Screening films that contain zinc for a prescribed surface energy

The question to be answered is which of 13 films that contain zinc has a surface energy of 1.17 J/m², within 0.06 J/m². The surface energy is calculated for one candidate at a time with PBEsol in the unnamed plane-wave code.

Earlier calculations give the mean nearest-neighbour distance of the candidates, which is tabulated below.

```
candidate          crystal structure    film  mean nearest-neighbour distance (Å)
Na2HfZnO4(010)                  C2/m   6.3 Å                                 2.06
K2ZnCdBi2(11-20)               P-6m2   9.6 Å                                 2.94
Mg3Zn2O5(100)                   C2/m   8.6 Å                                 1.98
MgZn2Cd3O6(10-10)               P31m  15.2 Å                                 1.99
Mg2Zn2SeS3(11-20)               P3m1   9.9 Å                                 2.34
MgZn4Te5(11-20)                  R3m   4.3 Å                                 2.58
Mg3ZnO4(110)                  P4/mmm   4.2 Å                                 2.10
Mg2ZnCdO4(11-20)                P3m1   5.0 Å                                 1.94
ZnGeO3(11-20)                    R-3   5.0 Å                                 1.86
Zn2BeTeSe2(11-20)               P3m1   6.0 Å                                 2.32
MgZn4O5(100)                    C2/m   4.3 Å                                 1.87
CaZnBiF(100)                  P4/nmm   4.2 Å                                 2.41
LaMg2Zn2(100)                 I4/mmm   4.3 Å                                 2.71
```

Earlier results for films that contain zinc show a tendency for a larger mean nearest-neighbour distance to go with a lower surface energy, and this tendency guides the search.

LaMg2Zn2(100) is calculated first. The result is 0.99 J/m². Since the result falls short of the target, the next candidate should have a smaller mean nearest-neighbour distance. MgZn4Te5(11-20) is chosen (2.58 Å), and 0.27 J/m² is obtained. Against expectation, MgZn4Te5(11-20) has taken the search further from the target. Thus the mean nearest-neighbour distance alone does not decide the outcome, and further candidates must be tried. A value below the target calls for a crystal with a smaller mean nearest-neighbour distance. The choice falls on Mg3ZnO4(110) (2.10 Å), which yields 0.93 J/m². From a linear estimate based on the last two results, the target should be met at a mean nearest-neighbour distance near 1.93 Å. The closest candidate left is Mg2ZnCdO4(11-20), with 1.94 Å, for which 1.12 J/m² is obtained. This result is within the tolerance of the target, so the search among the crystals is complete.